Using the unnamed code and r2SCAN+D3(BJ)-ATM, we search for the pressure at which H2C3S2 (P2_1/c) reaches a volume per atom of 12.52 Å³ within 0.10 Å³. Calculations are available only at the following settings: 0, 1.5, 3, 4.5 and 6 GPa.

Starting at 4.5 GPa, the calculation yields 11.34 Å³.

The value so far is too low. Because pressure lowers the volume per atom, the next setting should lie on the side this indicates, so we try 1.5 GPa. It gives 12.52 Å³.

This is within the tolerance, so the search ends.